On the biaxial strain in the (100) plane required for a specified mean nearest-neighbour distance in Ni3PtGe4 (Pm)

At which biaxial strain in the (100) plane does the mean nearest-neighbour distance of Ni3PtGe4 (Pm) come to 2.366 Å, within a tolerance of 0.001 Å? Calculations with PBEsol, carried out in Quantum ESPRESSO 7.5, are used to answer this. Runs were possible at 0, +0.75, +1.5 and +2.25 % only, and the discussion below is confined to these settings.

The search begins at 0 %, where the result is 2.363 Å. At +1.5 %, the calculation gives 2.369 Å. This setting was selected because the preceding value was too low and because stretching a crystal usually moves its atoms apart. Drawing a straight line through the two most recent results, the target would be met at approximately +0.75 %. The calculation is therefore made at +0.75 %, the nearest available setting, and gives 2.366 Å. The result agrees with the target of 2.366 Å to within the tolerance, so no further runs are required.